# Locating the biaxial strain in the (0001) plane that gives SiC (P6_3mc) a chosen electronic permittivity

The aim is to find the biaxial strain in the (0001) plane at which the electronic permittivity of SiC (P6_3mc) reaches 7.295, to within 0.010. Calculations with PBE in VASP 6.6.1 are used for this. Only the following settings can be calculated: 0, +1.5, +3 and +4.5 %.

At 0 %, the first result is 7.125.

Because the opening run sat at an extreme of the range and fell short, the search can move in one direction only. +3 % is next and yields 7.294.

That is close enough to 7.295, and the search finishes here.